### Searching crystals of four elements for a target minimum direct gap

LDA calculations in GPAW 26.7.0, one candidate at a time, are used to find which of 13 crystals of four elements has a minimum direct gap of 0.296 eV to within 0.060 eV. Geometry relaxation was done separately, with r2SCAN+rVV10.

Known mean atomic mass of each candidate:

| candidate | structure | mean atomic mass (u) |
|---|---|---|
| W2Mo2Te5Se3 | P3m1 | 120 |
| ScGeBi3S7 | P3m1 | 81 |
| SnBiSbTe4 | C2/m | 137 |
| Ge2Sn2Te3Se | Pm | 106 |
| ScGe2BiTe5 | P3m1 | 115 |
| Ge4SnTe4Se | R3m | 100 |
| W4TeSe3S4 | Pm | 102 |
| Sr2TaBiO6 | Pmm2 | 66 |
| InGeBi3Se7 | P3m1 | 114 |
| GeSb2Te3Se | Pm | 111 |
| LaNbPb2O6 | Pmm2 | 74 |
| ScPbPI2 | P-6m2 | 107 |
| GaGeBi3Se7 | P3m1 | 110 |

Earlier results for crystals of four elements show that those with a higher mean atomic mass mostly have a smaller minimum direct gap. This guides the choice of the next candidate.

The first candidate is W4TeSe3S4. Its minimum direct gap comes out as 1.203 eV.

Too high, so a crystal with a higher mean atomic mass is next: SnBiSbTe4 (mean atomic mass 137 u). It gives 0.319 eV.

This crystal is the one that was looked for, and the search ends.